# Finding the biaxial strain in the (100) plane at which Si2GeN4 (Pm) reaches a target minimum direct gap

Which biaxial strain in the (100) plane gives Si2GeN4 (Pm) a minimum direct gap of 4.127 eV, within 0.008 eV? Runs with GFN1-xTB in tblite 0.8.0 are carried out until this is settled. The setup permits calculations at -1, -0.5, 0, +0.5 and +1 %, and no other values can be chosen.

Starting at 0 %, the value comes out as 4.178 eV. This is too high. Since a single run does not show in which direction to proceed, a second run is made at −1 %. It gives 4.227 eV. A straight line through the last two runs reaches the target at about +1.04 %. The nearest available setting is +1 %, which gives 4.068 eV.

Since the results at 0 % and +1 % enclose the target, +0.5 % is chosen next. The value there is 4.130 eV. This result lies within the tolerance of the target, and the search ends here. An interpolation between the runs places the exact value of 4.127 eV at about +0.524 %.